Target: a volume per atom of 21.7 Å³ ± 0.3 Å³, sought among 13 crystals that contain molybdenum. Each candidate is a separate PBE calculation in VASP. The mean atomic mass of each candidate is already known and is listed below.

\begin{tabular}{lrr}
\hline
candidate & structure & mean atomic mass (u) \\
\hline
MoGe & WC type & 84 \\
Mo5Si2 & P4/mmm & 77 \\
TbMo & CsCl type & 127 \\
Mo3Sb & P6\_3/mmc & 102 \\
PrMo2 & P4/mmm & 111 \\
TiMoSi6 & Pm & 39 \\
V3NiMo & Pm-3m & 61 \\
MoSi7 & P4/mmm & 37 \\
Mo2Sn3 & Pm-3m & 110 \\
TiMo3Ge8 & Pmmm & 76 \\
MoSi4 & C2/m & 42 \\
Mo3Si & I4/mmm & 79 \\
Be4Mo & P6mm & 26 \\
\hline
\end{tabular}

Earlier results for crystals that contain molybdenum show that those with a higher mean atomic mass mostly have a larger volume per atom, and this guided the choice of candidates.

1. V3NiMo is calculated first and gives 17.8 Å³.
2. Too low. Moving to a higher mean atomic mass, the search takes MoGe, at 84 u, which returns 16.1 Å³.
3. MoGe did not follow the expected tendency and moved away from the target, so mean atomic mass is only a partial guide. Further candidates follow. With the result too low, the next choice is TbMo, which has a higher mean atomic mass (127 u). The calculation gives 21.5 Å³.

This crystal is therefore the one sought, and the search ends here.